The question addressed was at what biaxial strain in the (010) plane the strain normal to the plane of Sn2TeS (Pm) would be -0.543 %, with a tolerance of 0.090 %. It was answered by a series of PBEsol calculations in GPAW. Runs were possible only at the following settings: -1.5, -0.75, +0.75 and +1.5 %.

The initial setting was -1.5 %, for which 0.926 % was obtained.

The current value was too high, and because a crystal that is stretched in a plane usually gets thinner across it, the search turned to the side this implied. At +0.75 % the result was -0.482 %.

As this was within the tolerance, the search stopped at that point.